Which of 9 crystals of space group Pm-3m that contain sulfur has a transverse speed of sound of 3.3 km/s, within 0.1 km/s? We calculate the transverse speed of sound for one candidate at a time with PET-OMAD-S in UPET. From earlier calculations, we have the following values of mean nearest-neighbour distance for the candidates.

```
candidate,mean nearest-neighbour distance (Å)
La3PbS4,2.92
Sr4TeS3,3.08
La4TeS3,3.00
La4P3S,2.98
Sc4SeS3,2.61
Ca4TeS3,2.91
Ca4SeS3,2.85
SrCa3S4,2.86
BaSr3S4,3.04
```

For crystals of space group Pm-3m that contain sulfur, a larger mean nearest-neighbour distance has mostly gone along with a lower transverse speed of sound in earlier results. That trend guides which candidate to try. First up is SrCa3S4, which gives 3.6 km/s. Since the result is above the target, the next candidate should have a larger mean nearest-neighbour distance. We pick La3PbS4 (2.92 Å), which gives 2.1 km/s. The value falls short, so we move to Ca4TeS3, with a smaller mean nearest-neighbour distance of 2.91 Å, and obtain 3.3 km/s. That settles it: this is the crystal the search set out to find.